At what share of Ge replaced by Pb does the density of ScTaGe4 (F222) come to 8.624 g/cm³, within 0.200 g/cm³? Calculations with PET-OMAD-S in UPET answer this. The available settings are limited to 0, 25, 50, 75 and 100 %.

The first calculation is done at 25 %. It comes out at 9.775 g/cm³. Too high so far. To see which way the value moves, we make a second run at 75 %, which gives 11.511 g/cm³. Since the value moved away from the target, we go the other way to 0 %, which gives 8.638 g/cm³. This is close enough to the target, and no further runs are needed.

For reference, here are all of these runs again, in the order they were carried out.

```
share replaced (%),density (g/cm³)
25,9.775
75,11.511
0,8.638
```